Finding the strain along the line at right angles to a shortest lattice vector under uniaxial stress that gives GaTe (single layer) its target electron affinity

The question for GaTe (single layer) is at which strain along the line at right angles to a shortest lattice vector under uniaxial stress its electron affinity reaches 3.71 eV, within 0.02 eV. We answer it with HSE06@PBE calculations in GPAW. The geometries were taken as relaxed with PBE, a different method from the one used for these results. The settings available for runs are 0, +1.5, +3 and +6 %, and only those.

At 0 %, the first result is 3.64 eV. Run one was already at the end of the range, and the value was too low. That leaves one direction to go, so the next run used +3 %. Result: 3.78 eV. The straight line through the two most recent runs hits the target around +1.5 %. At +1.5 %, the nearest available setting, we get 3.71 eV. That result is within the tolerance, which wraps up the search after three runs.

The table below lists every run from this memo in the order it was carried out.

| strain (%) | electron affinity (eV) |
|---|---|
| 0 | 3.64 |
| 3 | 3.78 |
| 1.5 | 3.71 |